This section records a search for the pressure at which the effective hole mass of TaNb2VO10 (Cm) equals 1.906 mₑ to within 0.040 mₑ. All runs used r2SCAN in VASP. I can only run the calculation at the following settings: 0, 2, 4, 6 and 8 GPa.

The first run, at 0 GPa, gives 2.486 mₑ. The first run was at an extreme setting and gave a value that was too high. Only settings on one side of it remain, so I continued with 4 GPa, which gives 1.986 mₑ.

Not yet far enough, though in the right direction. At 6 GPa the result is 1.781 mₑ. Neither 4 GPa nor 6 GPa gives a result within the tolerance, although 1.906 mₑ lies between the two, and no setting lies between them. I report 4 GPa as the closest, at 1.986 mₑ. A straight line through both results meets 1.906 mₑ at about 4.8 GPa.